Question: which of 14 crystals that contain gallium has an elastic constant C12 of 128.4 GPa, within 4.0 GPa? We calculate the elastic constant C12 with PET-OMAD-S in UPET 0.3.1, one candidate at a time.

From earlier calculations, the volume per atom of each candidate is already known:

```
candidate    structure  volume per atom (Å³)
Ga3As2N           P3m1                18.690
Ga3InAsP3         P3m1                22.058
AlGa2SbP2         P3m1                22.749
Ga4Sb2AsP          R3m                24.824
Sc3GaInN5          R3m                11.078
GaAs              Pa-3                20.893
Li3Ga2            R-3m                14.670
GaIn2As3         I-4m2                26.352
Al3Ga5As5N3       P3m1                17.979
GaInS3             R3c                19.910
Sc4ZnGa2Ru        R-3m                17.459
GaIn4As5         I-4m2                27.127
LiGaSe2          I-42d                23.007
GaAlN2           I-42d                10.926
```

The choice is guided by earlier results for crystals that contain gallium, in which a larger volume per atom mostly meant a lower elastic constant C12.

1. Starting with GaInS3, we get an elastic constant C12 of 68.7 GPa.
2. Too low. So next a crystal with a smaller volume per atom: Sc3GaInN5, whose volume per atom is 11.078 Å³. It gives 130.0 GPa.

That fits, so the search stops with this crystal after two runs.